The question here is which biaxial strain in the (001) plane gives Cr4BC (I422) a density of 6.997 g/cm³, within 0.010 g/cm³. It is answered by a series of MACE-MPA-0 calculations in MACE 0.3.16. Calculations are available only at the settings -0.8, 0, +0.8 and +1.6 %.

Starting at 0 %, the calculation produces 7.145 g/cm³. It is established that stretching a crystal usually lowers its density. Since the value so far is too high, the search moved to +0.8 %, where the calculation gave 7.074 g/cm³. From the last two runs, a linear estimate puts the target at roughly +1.67 %. At +1.6 %, the nearest setting available, the result is 7.001 g/cm³. Since this value is within the tolerance of the target value, no further runs are needed.